Which of 10 crystals that contain selenium has a density of 3.9 g/cm³, within 0.1 g/cm³? The density is calculated for one candidate at a time with r2SCAN in GPAW 26.7.0.

For each candidate, the mean atomic mass is already known:

```
candidate      structure  mean atomic mass (u)
Ca2GaCuSe4         I-42m                    66
NaLiSe      half-Heusler                    36
Be3HgSe2S2          Pmm2                    56
Rh3Ge2Se2           R-3m                    87
HfSi3Se8            C2/m                    75
Na3VSe4            I-43m                    54
Zn3SeS2           P6_3mc                    57
SrGeTeSe6           P312                    85
SnPbTeSe          P4/mmm                   133
Cd4TeSe3              Cm                   102
```

The choice is guided by a trend seen in earlier results for crystals that contain selenium: those with a higher mean atomic mass mostly show a higher density.

The calculation for SrGeTeSe6, the first candidate, gives 4.8 g/cm³.

Too high, so Ca2GaCuSe4 is tried next, with a lower mean atomic mass of 66 u. Its result is 3.9 g/cm³.

That matches the target of 3.9 g/cm³, and the search stops with this crystal.